Search over strain along [0001] under uniaxial stress for a set volume per atom in MgZnSe2 (P-6m2)

For MgZnSe2 (P-6m2), at which strain along [0001] under uniaxial stress does the volume per atom come to 23.080 Å³ within 0.020 Å³? This is settled by LDA calculations in SIESTA. The set-up allows 0, +1, +2 and +3 % only, so any answer has to come from one of these.

We begin at +1 %, which gives 22.938 Å³. Because stretching a crystal usually gives it more volume, and the current value is too low, +2 % is the setting to try next. It gives 23.066 Å³. Inside the tolerance, so no further runs are needed. Two runs in all.